Finding the strain along [100] under uniaxial stress that gives LiAgF2 (Cm) a target mean nearest-neighbour distance

The goal is the strain along [100] under uniaxial stress that brings the mean nearest-neighbour distance of LiAgF2 (Cm) to 2.0504 Å, within 0.0004 Å. We calculate with PET-MAD-S 1.6 in UPET 0.3.1. Runs exist only at the following settings: -2.4, -1.6, -0.8 and 0 %.

We start at 0 % and obtain 2.0564 Å. Because the value is too high and stretching a crystal usually moves its atoms apart, the search chooses -0.8 % next. That run returns 2.0534 Å.

From a linear estimate through the last two points, the target lies near -1.60 %. We take -1.6 %, the nearest setting, and get 2.0506 Å. The target, 2.0504 Å, is reached within the tolerance, and the search stops.

This table collects the runs described so far and keeps their order of execution.

| strain (%) | mean nearest-neighbour distance (Å) |
|---|---|
| 0 | 2.0564 |
| -0.8 | 2.0534 |
| -1.6 | 2.0506 |